Which of 8 lutetium-doped crystals has a change in volume per atom of 0.83 %, within 0.09 %, is determined by calculating the change in volume per atom for one candidate at a time with PBEsol in CP2K. Values of distance to the site's neighbours from earlier calculations are available for all candidates. They are given below.

```
candidate  crystal structure                      defect  mean distance to neighbours (Å)
InP              zinc blende  Lu-doped, cell of 32 atoms                             2.62
ScZrAgSe4               Imma  Lu-doped, cell of 28 atoms                             2.78
ZnSnP2                 I-42d  Lu-doped, cell of 40 atoms                             2.62
PbTe               rock salt  Lu-doped, cell of 32 atoms                             3.08
TiO2                I4_1/amd  Lu-doped, cell of 30 atoms                             2.14
Pt                       fcc  Lu-doped, cell of 36 atoms                             2.79
LaY3Se4                Pm-3m  Lu-doped, cell of 32 atoms                             2.77
CdS                 wurtzite  Lu-doped, cell of 36 atoms                             2.55
```

The choice is guided by earlier results for lutetium-doped crystals, in which a larger distance to the site's neighbours mostly came with a smaller change in volume per atom.

1. The search starts with Lu-doped LaY3Se4, which gives -1.80 %.
2. A smaller distance to the site's neighbours is sought because the last value is too low. The candidate Lu-doped TiO2 (2.14 Å) is taken and gives 3.57 %.
3. The last two results, joined by a straight line, point to a distance to the site's neighbours of about 2.46 Å. The candidate Lu-doped CdS, with 2.55 Å, lies closest and gives 1.53 %.
4. With the result too high, Lu-doped InP is calculated next, as its distance to the site's neighbours of 2.62 Å is larger. The value obtained is 0.75 %.

This crystal is therefore the one sought, and the search ends after four runs.